### What strain along [001] under uniaxial stress gives MnCoNi2 (Pmmm) the transverse strain we are after

The question was at which strain along [001] under uniaxial stress the transverse strain of MnCoNi2 (Pmmm) reaches 0.239 %, to within 0.020 %. I've tried to answer it with PBEsol calculations in the unnamed plane-wave code. We can run at -1, -0.5, +0.5 and +1 %, but not at anything in between or beyond those.

A first calculation at -0.5 % came out at 0.124 %.

So far the value had come out too low. As a crystal that is stretched in one direction usually shrinks across it, the sensible next step was -1 %, and that run gave 0.240 %.

That falls within the tolerance, so no further runs were needed.